At what strain along [0001] under uniaxial stress does Hg5Se4S (R3m) have a mean nearest-neighbour distance of 2.6230 Å, within 0.0006 Å? This is determined by calculation, using PBEsol in Quantum ESPRESSO 7.5. The settings that can be calculated are -2, -1, 0, +1 and +2 %. Values in between cannot be run.

We began at +2 %, which gives 2.6298 Å.

The value so far is too high. Since stretching a crystal usually moves its atoms apart, the next setting is +1 %, on the side this indicates. It gives 2.6263 Å.

Drawing a straight line through the two most recent results puts the target near +0.1 %. At 0 %, the closest available setting, the result is 2.6231 Å.

This is within tolerance of the target, so the search ends after three runs.